For MgAgSb (half-Heusler), which share of Sb replaced by Bi gives a density of 6.2 g/cm³ within 0.1 g/cm³? Calculations with PBEsol in GPAW answer this. We can run at 0, 25, 50, 75 and 100 % and at no other setting.

The first run is at 25 %. It gives 6.7 g/cm³. Too high. The direction is not yet known. A probe at 50 % gives 7.1 g/cm³. Wrong direction. We move to the other side, to 0 %. Result: 6.2 g/cm³. This is within the tolerance. The search ends after three runs.